**Finding a crystal with a given density among crystals of two elements**

Below, 15 crystals of two elements are examined one at a time until one has a density within 0.4 g/cm³ of 4.7 g/cm³. Each density is calculated with PBE in VASP 6.6.1. The mean atomic mass of each candidate is already known and is listed below.

\begin{tabular}{lr}
\hline
candidate & mean atomic mass (u) \\
\hline
MgAl (CsCl type) & 25.6 \\
AlPt (R-3m) & 111.0 \\
Ni2Ge (Pnma) & 63.3 \\
GeS2 (rutile) & 45.6 \\
LuAg (CsCl type) & 141.4 \\
InPd (P3m1) & 110.6 \\
RuO2 (Pa-3) & 44.4 \\
NiSi (Pmmn) & 43.4 \\
Sc2C (CdI2 type) & 34.0 \\
SnSe2 (Fd-3m) & 92.2 \\
GeSb7 (R3m) & 115.6 \\
Ta2C (Fd-3m) & 124.6 \\
NbN (P-62m) & 53.5 \\
AlAg3 (I4/mmm) & 87.6 \\
TaNb (P2\_1/m) & 136.9 \\
\hline
\end{tabular}

We rely on a trend seen in earlier results for crystals of two elements. Those with a higher mean atomic mass mostly have a higher density.

The first candidate is RuO2, whose density comes out at 7.6 g/cm³. The value is too high, which points to a lower mean atomic mass. The next choice, MgAl at 25.6 u, yields 2.2 g/cm³. The last two results, joined by a straight line, suggest a mean atomic mass of about 34.3 u. Among those left, Sc2C (34.0 u) is closest. The result is 3.1 g/cm³. Too low. Moving to a higher mean atomic mass, the search takes NiSi, at 43.4 u, which returns 6.2 g/cm³. No candidate was found. Going by the results collected and the rule used to choose candidates, a crystal that meets the target would have a mean atomic mass between 34.0 u and 43.4 u. None of the candidates still untried falls there. The best result, 6.2 g/cm³, belongs to NiSi.